We ask what strain along [001] under uniaxial stress brings the minimum optical phonon frequency of Al2O3 (C2/m) to 182.54 cm⁻¹, allowing a deviation of 0.50 cm⁻¹. The answer is sought through calculations with PBEsol in VASP. The search is confined to the settings -2, -1, 0, +1 and +2 %, since these are the only ones at which a run can be made.

A first calculation at 0 % yields 185.70 cm⁻¹. Being too high, this calls for a change of setting, but its direction cannot be told from one run. A second run at -1 % gives 182.77 cm⁻¹. This lies within the tolerance, and the search ends here.